**Finding the strain along [111] under uniaxial stress that gives HfTiPb2O6 (Fm-3m) a target density**

At which strain along [111] under uniaxial stress does the density of HfTiPb2O6 (Fm-3m) reach 9.43 g/cm³, within 0.01 g/cm³? Calculations with PBEsol in VASP 6.6.1 answer this. Calculations are available only at the following settings: 0, +1.5, +3 and +4.5 %.

A first calculation at 0 % yields 9.48 g/cm³. So far the result is too high. It is known that stretching a crystal usually lowers its density. The search therefore continues with +3 % and obtains 9.37 g/cm³. The linear estimate from the last two runs is about +1.4 %. We take +1.5 %, the nearest setting available, and obtain 9.43 g/cm³. The search is complete, since the result now meets the target of 9.43 g/cm³ within the tolerance. It used three runs.